I want to find the biaxial strain in the (100) plane at which BC2N (Pmm2) has a minimum direct gap of 3.334 eV, within 0.003 eV. For this, I run G0W0@PBE calculations in ABINIT. Before these calculations, I had relaxed the crystal structures with PBE. My calculations are restricted to the settings -2.25, -1.5, -0.75 and 0 %, so I cannot evaluate any value in between.

I begin with a run at −2.25 % and obtain 3.340 eV. Because the starting setting was already at the edge of the range and its result was too high, the search can only move in one direction. I take −0.75 % and obtain 3.300 eV. With the target between the values at −2.25 % and −0.75 %, the next run is at −1.5 %. It yields 3.332 eV. With this the target is met, and I close the search after three runs.